# Search among crystals that contain beryllium for a target minimum direct gap

To identify which of 9 crystals that contain beryllium had a minimum direct gap of 5.44 eV within 0.20 eV, the candidates were calculated individually with LDA in Elk. These calculations were performed on structures relaxed in advance with PBEsol.

The mean atomic mass of each candidate was already known and is listed in the following table.

```
candidate,structure,mean atomic mass (u)
BeTe,wurtzite,68.3
BeO,zinc blende,12.5
BeO,P4_2/mnm,12.5
BeSe,NiAs type,44.0
BeS,zinc blende,20.5
BeCd2Te2Se,P3m1,94.7
BeO,wurtzite,12.5
ZnBeS2,P-4m2,34.6
BeO,rock salt,12.5
```

Among crystals that contain beryllium, a higher mean atomic mass had been found mostly to go with a smaller minimum direct gap in earlier results. The search made use of this trend. The first calculation, for BeO (P4_2/mnm), yielded 7.15 eV. To lower the result, a candidate with a higher mean atomic mass was selected, namely ZnBeS2 (34.6 u). It gave 3.02 eV. A straight line through the last two results put the target at a mean atomic mass of about 21.7 u. Of the candidates left, BeS came nearest, at 20.5 u, and it gave 5.46 eV. The crystal was therefore the one sought, and the search concluded.